For Hf (hcp), the question was which shear strain between [0001] and [11-20] would bring the mean nearest-neighbour distance to 3.09 Å, within 0.01 Å. Runs with r2SCAN in the unnamed code were made to settle it. The available settings were 0, +1.5, +3 and +4.5 %, and no calculations were made between or beyond them.

The first run, at 0 %, gave 3.13 Å.
With the first run at the end of the available range and its result too high, every remaining candidate lay on one side. We took +3 % next and obtained 3.09 Å.
The run at +3 % gave 3.09 Å, which was within the tolerance, so the search ended there.